## Finding the biaxial strain in the (100) plane that gives TaWSe4 (C2/m) a target mean nearest-neighbour distance

The question addressed here is what biaxial strain in the (100) plane gives TaWSe4 (C2/m) a mean nearest-neighbour distance of 2.5475 Å, to within 0.0020 Å. Each step is a calculation with PBE+D3(BJ), carried out in VASP. The available settings are limited to -1.5, 0, +1.5 and +3 %.

At 0 %, the starting point, the result is 2.5522 Å.

The current value is too high, and stretching a crystal usually moves its atoms apart. The search therefore continued with -1.5 %, which produced 2.5446 Å.

The settings -1.5 % and 0 % are adjacent, and their results bracket 2.5475 Å. Neither is close enough, so no setting is accepted. The nearest result is 2.5446 Å, from -1.5 %, and a straight line between the two points crosses the target at about -0.9 %.